A crystal of the required density among crystals that contain palladium

Out of 11 crystals that contain palladium, the aim was to find one with a density of 4.0 g/cm³, allowing 0.3 g/cm³. Candidates were calculated one after another with r2SCAN in the unnamed plane-wave code. Before any runs were made, the mean atomic mass of every candidate was available, and the table listed it.

| candidate | mean atomic mass (u) |
|---|---|
| PdPtSe4 (P2_1/c) | 103 |
| PdPtSi (I-4m2) | 110 |
| Pd3RuSi8 (Pm-3m) | 54 |
| Cu6PdPt (Fm-3m) | 85 |
| NiCuPd4Sn2 (Pmmm) | 98 |
| Co2PdRuSi8 (Pmmm) | 46 |
| Pd3P (Pnma) | 88 |
| Li2PdH2 (I4/mmm) | 24 |
| PdRh7Mo (Imm2) | 103 |
| CdPd (WC type) | 109 |
| Cs2PdBr4 (P4/mmm) | 99 |

The choice was guided by earlier results for crystals that contain palladium: among them, a higher mean atomic mass mostly came with a higher density.

Starting with NiCuPd4Sn2, we found a density of 10.8 g/cm³. The last value exceeded the target, so Li2PdH2, with its lower mean atomic mass of 24 u, was calculated next, giving 4.1 g/cm³. The value was close enough to 4.0 g/cm³, and the search stopped with this crystal.